Calculations with PET-OMAD-S in UPET were used to find the biaxial strain in the (001) plane at which BaZr2PbO6 (I4mm) has a mean nearest-neighbour distance of 2.1593 Å, within 0.0020 Å. No setting other than -1.6, -0.8, 0, +0.8 and +1.6 % is accessible to the calculations.

The first run, at +0.8 %, gave 2.1877 Å.

So far the result is too high. It is known that stretching a crystal usually moves its atoms apart. The search therefore moves to 0 %. There the value is 2.1790 Å.

Drawing a straight line through the last two results gives about −1.81 % for the target. The closest setting available, −1.6 %, gave 2.1588 Å.

This lies within the tolerance of the target value. No further runs are needed.